At which strain along [0001] under uniaxial stress does the density of AlCuO2 (P6_3/mmc) come to 5.21 g/cm³, within 0.01 g/cm³? I answered this with PBEsol calculations in SIESTA 5.4.2. The available settings are -4.5, -3, -1.5 and 0 %. No runs are possible between or beyond these values.

I began with a run at 0 % and got 5.11 g/cm³. The value so far is too low. Since stretching a crystal usually lowers its density, I moved to −3 %, which gave 5.18 g/cm³.

Drawing a straight line through the last two results, I expected the target near −4.3 %. The closest setting I could use was −4.5 %, which gave 5.21 g/cm³. Since this lies within the tolerance, no further runs were needed. The search took three runs in total.